The task: find the pressure at which the c-axis Drude plasma energy of TiSe2 (CdI2 type) comes to 2.239 eV, within 0.010 eV. The runs use PBE+D3(BJ) in VASP 6.6.1. We may pick from 0, 0.5, 1, 1.5 and 2 GPa. No other setting can be run.

At 0 GPa, the first run gives 2.173 eV. Because the first run sat at the end of the range and came out too low, only one side can be searched. 0.5 GPa is tried next. It yields 2.240 eV.

This is within the tolerance. The search ends. An interpolation between runs suggests exactly 2.239 eV at roughly 0.493 GPa.